**The biaxial strain in the (0001) plane at which TiNbAlC (P-6m2) attains a prescribed volume per atom**

This search seeks the biaxial strain in the (0001) plane for which the volume per atom of TiNbAlC (P-6m2) equals 14.21 Å³ within 0.02 Å³. All runs are PBEsol calculations in GPAW. Only the settings -0.8, 0, +0.8 and +1.6 % are available for calculation.

At 0 %, the first run yields 13.91 Å³.

The last result was too low. The relevant physical fact is that stretching a crystal usually gives it more volume. Accordingly, +1.6 % was chosen next. This run gave 14.20 Å³.

The target is met within the tolerance. The search ends with this run.